Which of the crystals that contain rubidium has the wanted Young's modulus

The task is to find, among 11 crystals that contain rubidium, a crystal with a Young's modulus of 14.54 GPa, within 1.00 GPa. We calculate the Young's modulus for one candidate after another, with PET-MAD-S 1.6 in UPET. From earlier calculations, the formation energy of each candidate is already known. The values are listed below.

| candidate | formation energy (eV/atom) |
|---|---|
| Rb3KZnP2 (R3m) | -0.509 |
| CsRbPtI6 (F-43m) | -1.109 |
| CsRbInAgF6 (F-43m) | -2.643 |
| CsRbNa2Be2F8 (P3) | -3.271 |
| Rb4TiPtF12 (P-3m1) | -2.992 |
| Cs3RbBr4 (Im-3m) | -2.114 |
| Rb2MgF4 (I4/mmm) | -3.394 |
| RbCu4Te3 (P4/mmm) | -0.314 |
| Rb3KBi8 (P-4m2) | -0.364 |
| RbKAlAgF6 (F-43m) | -3.079 |
| RbI3 (I4/mmm) | -0.880 |

Earlier results for crystals that contain rubidium show that those with a higher formation energy mostly have a lower Young's modulus. We use this to guide the choice of candidates.

We start the search with Rb4TiPtF12 and obtain 41.39 GPa. The result is above the target. We therefore choose a candidate with a higher formation energy, namely RbI3 at -0.880 eV/atom, and obtain 11.38 GPa. From a linear estimate based on the last two runs, the target should lie at a formation energy near -1.102 eV/atom. The closest candidate left is CsRbPtI6, with -1.109 eV/atom. Its result is 15.09 GPa. This is close enough to the target, so we have found the crystal in question.